A screen of crystals that contain boron by effective electron mass

To find a crystal with an effective electron mass of 0.384 mₑ within 0.020 mₑ among 9 crystals that contain boron, candidates are calculated one after another with PBE in VASP 6.6.1.

The table below lists the band gap of every candidate, taken from earlier calculations.

```
candidate	band gap (eV)
K2ZrAlBO6 (R3m)	3.46
GaBP2 (I2_12_12_1)	0.91
Ag3BO3 (R-3c)	0.94
Ga2BP3 (Pm)	0.74
Na7AgB4O10 (P1)	2.68
Sc2GaBN4 (Pm)	1.86
ScAlGaBN4 (Aem2)	2.81
GaInB2N4 (Pm)	1.79
NaBF4 (Cmcm)	7.83
```

Among crystals that contain boron, a larger band gap mostly goes with a larger effective electron mass, according to earlier results. The search uses this trend to pick the next candidate.

GaBP2 comes first and gives 0.288 mₑ.

A value that is too low calls for a larger band gap, so GaInB2N4, whose band gap is 1.79 eV, is calculated next, giving 0.354 mₑ.

The last two results, taken along a straight line, suggest a band gap of roughly 2.19 eV. Among the candidates left, Sc2GaBN4 with 1.86 eV is the closest match and gives 0.822 mₑ.

After three runs, the search stops short of its aim. The accumulated results and the guiding rule place the band gap of the wanted crystal between 1.79 eV and 1.86 eV. None of the remaining candidates lies in that interval, and the nearest value obtained was 0.354 mₑ, for GaInB2N4.